# Finding a crystal with a given minimum direct gap among crystals that contain lutetium

We are looking for a crystal among 10 crystals that contain lutetium whose minimum direct gap is 1.965 eV to within 0.100 eV. The minimum direct gap is calculated for one candidate after another, using TPSS in VASP 6.6.1. Keep in mind that a different method, PBE, was used to relax the crystal structures before these calculations were done.

Here are the candidates with their mean atomic mass, which is known in advance.

| candidate | structure | mean atomic mass (u) |
|---|---|---|
| CsLuTeSe | Pmm2 | 129 |
| Lu2Si2O7 | C2/m | 47 |
| LuAlGa2O6 | Cm | 44 |
| LuAl2GaO6 | R3 | 39 |
| LuTlTe2 | R-3m | 159 |
| LuYAl2O6 | P-3m1 | 41 |
| LaLuAl2O6 | R32 | 46 |
| RbLuTeSe | Pmm2 | 117 |
| La3LuO6 | Pm | 69 |
| KLuTeSe | Pmm2 | 105 |

To choose among the candidates, we relied on a trend seen in earlier results for crystals that contain lutetium: a higher mean atomic mass mostly goes with a smaller minimum direct gap.

The calculation for LaLuAl2O6, the first candidate, gives 5.170 eV. That lies above the target, so we move to LuTlTe2, which has a higher mean atomic mass of 159 u. The calculation gives 1.641 eV. That is too low. The next candidate should have a lower mean atomic mass, so we choose CsLuTeSe, with 129 u, and obtain 1.890 eV. With this result the crystal meets the requirement, and the search stops.